This section searches 9 point defects in crystals that contain gold for a change in volume per atom of 0.58 %, with a tolerance of 0.06 %. The calculations use PBE in SIESTA and proceed candidate by candidate.

Previous calculations supply the distance to the site's neighbours for all candidates. They are listed below.

| candidate | crystal structure | defect | mean distance to neighbours (Å) |
|---|---|---|---|
| La2AuPt | Amm2 | 12.5% Sr | 3.241 |
| Au | Cmcm | 6.25% Ag, +0.8% biaxial strain in the (11-20) plane | 2.958 |
| Au5Sn | R32 | Sb-doped, cell of 24 atoms | 2.998 |
| Li3Au | Fm-3m | Pt-doped, cell of 32 atoms | 2.651 |
| CuAuSn2 | P3m1 | 5.56% In | 2.791 |
| LuInAu2 | Heusler | 25% Sc | 2.938 |
| LaAuSn | P6_3mc | 25% Li, +1.2% biaxial strain in the (0001) plane | 3.108 |
| CuAu5Sn6 | P-3m1 | 20% Pd | 2.815 |
| AuBiO3 | Ama2 | 8.33% N | 2.006 |

The choice is guided by a trend seen in earlier results for point defects in crystals that contain gold. In these, the change in volume per atom is mostly larger where the distance to the site's neighbours is larger. We begin with CuAuSn2 with 5.56% In, which gives −0.26 %. The next candidate, LaAuSn with 25% Li, has a larger distance to the site's neighbours of 3.108 Å, since the last result was too low. It gives 0.11 %. Too low a result points to a crystal with a larger distance to the site's neighbours. The choice is La2AuPt with 12.5% Sr, with 3.241 Å. It yields 0.59 %. With this result the target is met within the tolerance. This crystal is the answer, and the search took three runs.